**Finding a crystal with a chosen transverse speed of sound among crystals that contain indium**

Among 10 crystals that contain indium, a crystal is sought whose transverse speed of sound is 2.0 km/s, within 0.1 km/s. Each candidate is calculated in turn with r2SCAN, using the unnamed plane-wave code. From earlier calculations, the candidates have the following values of mean nearest-neighbour distance.

```
candidate	structure	mean nearest-neighbour distance (Å)
La3In	Cu3Au type	3.5876
Li2ScInO4	I-4m2	2.1285
ScAl2InN4	P3m1	1.9587
InP	wurtzite	2.5558
Ga2InP3	P6_3mc	2.3924
InPt3	Cu3Au type	2.8383
Al2InN3	P-3m1	2.0962
MgInAsSe	R3m	2.6080
ScAlInBP4	Cm	2.2239
In5Sb2P3	I-4m2	2.6355
```

Previous calculations on crystals that contain indium show a tendency for the transverse speed of sound to be lower when the mean nearest-neighbour distance is larger, and this informs the selection.

The first candidate is ScAl2InN4, whose transverse speed of sound comes out as 3.9 km/s. The value lies above the target. The next candidate has a larger mean nearest-neighbour distance: InPt3, at 2.8383 Å, which gives 2.0 km/s. This matches the target of 2.0 km/s within the tolerance, so the search is complete.